**Selection among crystals of the Cu3Au type by minimum optical phonon frequency**

Target: minimum optical phonon frequency = 16.08 cm⁻¹ ± 3.00 cm⁻¹. Candidates: 13 crystals of the Cu3Au type. Method: SevenNet-0 in SevenNet, one candidate per run. The mean nearest-neighbour distance of each candidate is known from earlier calculations and is listed below.

| candidate | mean nearest-neighbour distance (Å) |
|---|---|
| SrPb3 | 3.5642 |
| Ni3Si | 2.4720 |
| TiCo3 | 2.5459 |
| TaIr3 | 2.7778 |
| HfAg3 | 2.9747 |
| TaRh3 | 2.7607 |
| TaCd3 | 3.0522 |
| TaCo3 | 2.5745 |
| Co3Mo | 2.5434 |
| TiAg3 | 2.9224 |
| ThPt3 | 2.9990 |
| CrRh3 | 2.6937 |
| VRh3 | 2.6986 |

The choice is guided by earlier results for crystals of the Cu3Au type, in which a larger mean nearest-neighbour distance was mostly accompanied by a lower minimum optical phonon frequency.

The first run, on TiAg3, yields 101.03 cm⁻¹.

Too high. Next: SrPb3, with a larger mean nearest-neighbour distance (3.5642 Å). Result: 17.64 cm⁻¹.

This is the crystal sought. The search is complete after two runs.